This part asks at which biaxial strain in the (0001) plane the phonon-limited hole mobility at 300 K normal to the strained plane of CaGaSiH (P3m1) comes to 347.9 cm²/(V s), with a tolerance of 2.0 cm²/(V s). To answer this, calculations were run with PBEsol in Quantum ESPRESSO. The mobility also draws on other calculations: HSE06 bands from VASP, and GGA electron–phonon couplings from Quantum ESPRESSO. Only a fixed set of settings is available for the runs, namely -1.5, 0, +1.5 and +3 %.

The value at 0 %, the first setting tried, is 329.4 cm²/(V s). Because the result is too low and the direction is not yet known, a second run is made at +1.5 %. This gives 349.1 cm²/(V s).

This is within the tolerance of the target, so the search ends here. Interpolation between the runs gives about +1.41 % as the setting for exactly 347.9 cm²/(V s).